We have 13 crystals of space group Pm-3m and want the one whose Debye temperature is 298.8 K, give or take 10.0 K. Each candidate is calculated separately with PBEsol in VASP 6.6.1.

Here are the volumes per atom of the candidates, taken from calculations done before:

```
candidate  volume per atom (Å³)
Ca3PbS4                   23.36
Ba3GeS4                   29.66
Ca4S3O                    20.57
Cd3PbF8                   13.99
Mg3PbS4                   20.03
RbK3F4                    19.66
K3NaBr4                   33.26
CaMg3O4                   10.64
Na3AuO                    18.82
KNa3I4                    35.73
Sr3PbS4                   26.40
RbK3Br4                   36.60
K3SeF                     26.12
```

For crystals of space group Pm-3m, previous results suggest that the volume per atom and the Debye temperature tend to move in opposite directions. So a candidate with a larger volume per atom is likely to have a lower Debye temperature.

First up is RbK3Br4, with a Debye temperature of 161.6 K.

That is too low, so the next candidate should have a smaller volume per atom: K3NaBr4, with 33.26 Å³. It gives 179.4 K.

A linear estimate from the last two results suggests a volume per atom of about 10.86 Å³. Among those left, CaMg3O4 is closest with 10.64 Å³. Its result is 828.8 K.

Fitting a straight line to the last two results gives a volume per atom of about 29.10 Å³. The remaining candidate closest to that is Ba3GeS4 (29.66 Å³), and it comes out at 262.7 K.

A straight line through the last two results puts the target at a volume per atom of about 28.45 Å³. Of the remaining candidates, Sr3PbS4 comes nearest (26.40 Å³), and it gives 292.1 K.

So this crystal is the one, found after five runs.